**Selecting from crystals with the rock-salt structure by density**

This search goes through 13 crystals with the rock-salt structure to find one whose density is 2.066 g/cm³, within 0.200 g/cm³. Candidates are run one at a time with vdW-DF-C09 in SIESTA 5.4.2. The following table gives the known mean atomic mass of each candidate.

| candidate | mean atomic mass (u) |
|---|---|
| SrTe | 107.6 |
| CdO | 64.2 |
| SnSb | 120.2 |
| ScSe | 62.0 |
| KH | 20.1 |
| InTe | 121.2 |
| NaCl | 29.2 |
| TlCl | 119.9 |
| ScP | 38.0 |
| SnBi | 163.8 |
| PbSe | 143.1 |
| LiCl | 21.2 |
| CsCl | 84.2 |

To choose the next candidate, the workflow relies on earlier results for crystals with the rock-salt structure: in these, a higher mean atomic mass mostly comes with a higher density.

For the first candidate, KH, the calculation gives 1.512 g/cm³.

The result is below the target. We move to a crystal with a higher mean atomic mass, NaCl at 29.2 u, and obtain 2.198 g/cm³.

This is the crystal the search was looking for.